Which share of Te replaced by Se gives NaSbTe2 (R-3m) a volume per atom of 29.546 Å³? We accept results within 0.300 Å³. The calculations use GPAW 26.7.0 with LDA. Only a fixed set of settings can be used. These are 0, 25, 50, 75 and 100 %.

We start at 75 %. The result is 25.670 Å³.

Too low. With only one point, the direction is unclear. A run at 50 % gives 27.226 Å³.

We moved the right way but not far enough. At 0 % we get 29.645 Å³.

This meets the target. The search is over after three runs.

The next table gives every run from this text, from first to last.

```
share replaced (%),volume per atom (Å³)
75,25.670
50,27.226
0,29.645
```